**Which strain along [110] under uniaxial stress brings ZrHfO4 (P-4m2) to the wanted band gap**

To find the strain along [110] under uniaxial stress at which the band gap of ZrHfO4 (P-4m2) comes to 6.11 eV (within 0.02 eV), I did a series of HSE06@PBE calculations with GPAW. All structures had been relaxed beforehand with PBEsol. Only 0, +1, +2 and +3 % are available as settings for these runs.

First I tried 0 % and got 6.29 eV.

After the first result came back too high at an end of the range, the search could only go one way. +1 % was next in line and returned 6.23 eV.

A linear estimate from the last two runs gives about +3.0 %. Running at +3 %, the nearest setting available, gave 5.98 eV.

A straight line through the last two runs reaches the target at about +2.0 %. The nearest setting available is +2 %, which gave 6.11 eV.

With that, the target of 6.11 eV is met within the tolerance, and the search is done.